The elastic constant C13 of crystals of space group P4/mmm: locating a chosen value

Among 13 crystals of space group P4/mmm, the aim is to find one with an elastic constant C13 of 41.4 GPa, within 2.0 GPa, by calculating the elastic constant C13 with PBE+D3 in CP2K 2026.2 for one candidate after another.

Values of the volume per atom for all candidates are available from earlier calculations and appear below.

| candidate | volume per atom (Å³) |
|---|---|
| Cs2IBr | 47.32 |
| SrLi4Se2I2 | 27.50 |
| K4HI3 | 40.69 |
| K2IBr | 37.06 |
| GaAlAs2 | 18.80 |
| GaAlN2 | 9.02 |
| LiAgBrCl | 21.26 |
| Li4PbSe2I2 | 27.38 |
| Rb2IBr | 41.38 |
| CaLi4Se2I2 | 26.04 |
| K4HF3 | 19.85 |
| NaLaPI | 29.43 |
| BaLi4Se2I2 | 29.55 |

The choice is guided by earlier results for crystals of space group P4/mmm: in these, a larger volume per atom mostly comes with a lower elastic constant C13.

The first candidate is CaLi4Se2I2, and its elastic constant C13 comes out as 19.3 GPa. With the result below the target, K4HF3 is chosen for its smaller volume per atom of 19.85 Å³. It gives 11.0 GPa. For K4HF3, the result moved away from the target, against the rule of thumb, so the volume per atom is evidently not all that counts. The search goes on. Next, because the value is too low, comes GaAlN2, whose volume per atom of 9.02 Å³ is smaller. Its result is 166.0 GPa. Linear estimation from the last two results suggests a volume per atom of about 17.73 Å³. Nearest among those left is GaAlAs2, with 18.80 Å³, which gives 41.9 GPa. Since this is within the tolerance of the target value, this crystal is the one that was looked for, found after four runs.